### Search over biaxial strain in the (001) plane for a target volume per atom of In4Ni6AgPd (Pmm2)

The aim was to find the biaxial strain in the (001) plane that brings the volume per atom of In4Ni6AgPd (Pmm2) to 16.30 Å³, within 0.02 Å³. I calculated it with PET-OMAD-S in UPET. Calculations are possible at 0, +0.75, +1.5 and +2.25 % only, and at no other setting.

My first run was at 0 %, and the result is 16.17 Å³. So far the value is too low. Since stretching a crystal usually gives it more volume, I moved to +0.75 %, which gives 16.30 Å³. This is within the tolerance, so I ended the search here.